Using PBE in ABINIT 10.8.3, I look for the strain along [1-100] under uniaxial stress at which AlB5N6 (P3m1) reaches a band gap of 3.38 eV, within 0.02 eV. The settings I can compute are limited to -2, -1, 0, +1 and +2 %.

The first run, at 0 %, gives 3.28 eV. The value falls short of the target. With only one run I cannot tell which way to go, so I try +1 %, which gives 3.33 eV. Fitting a straight line to the last two runs, I expect the target near +2.0 %. The run at +2 %, the nearest option, gives 3.38 eV. That is within the tolerance, so the search ends here.